Locating the biaxial strain in the (010) plane that yields a desired density for RbHO (P2_1/m)

At which biaxial strain in the (010) plane does the density of RbHO (P2_1/m) reach 3.466 g/cm³, within 0.007 g/cm³? We answer this with PBEsol calculations in Quantum ESPRESSO. Runs can be carried out only at -0.75, 0, +0.75 and +1.5 %, with no intermediate settings.

At 0 %, the initial calculation yields 3.452 g/cm³. The value obtained so far is too low. It is known that stretching a crystal usually lowers its density, so the search moves to −0.75 % and obtains 3.486 g/cm³. The target of 3.466 g/cm³ lies between the results for the neighbouring settings −0.75 % and 0 %, but neither is within the tolerance. The closest is 0 %, with 3.452 g/cm³. Linear interpolation between the two places the target at about −0.31 %.